Among 14 single layers, one with an ionisation energy of 5.5 eV to within 0.1 eV is sought. Each candidate in turn is calculated with PBEsol+D3(BJ) in GPAW. Previous calculations provide the band gap for all candidates.

```json
[
  {"candidate": "BN", "band gap (eV)": 4.65},
  {"candidate": "CdBr2", "band gap (eV)": 3.35},
  {"candidate": "CdI2", "band gap (eV)": 2.38},
  {"candidate": "BeCl2", "band gap (eV)": 5.79},
  {"candidate": "CaH2O2", "band gap (eV)": 3.74},
  {"candidate": "P", "band gap (eV)": 0.51},
  {"candidate": "BSb", "band gap (eV)": 0.32},
  {"candidate": "In2NCl", "band gap (eV)": 1.18},
  {"candidate": "BiSbTeSe2", "band gap (eV)": 0.91},
  {"candidate": "BiBr3", "band gap (eV)": 2.92},
  {"candidate": "BP", "band gap (eV)": 0.85},
  {"candidate": "GaSe", "band gap (eV)": 2.30},
  {"candidate": "BiI3", "band gap (eV)": 2.53},
  {"candidate": "GaS", "band gap (eV)": 2.67}
]
```

Among single layers, a larger band gap has mostly gone together with a higher ionisation energy in earlier results, and the choice of candidates follows this trend.

1. For BSb, the first candidate, the calculated ionisation energy is 4.6 eV.
2. The result is too low. The next candidate therefore has a larger band gap: GaSe, at 2.30 eV, which gives 5.9 eV.
3. A straight line through the last two results puts the target at a band gap of about 1.69 eV. Among the crystals left, In2NCl comes nearest, with 1.18 eV, and it gives 5.6 eV.

It is thus the crystal that was looked for.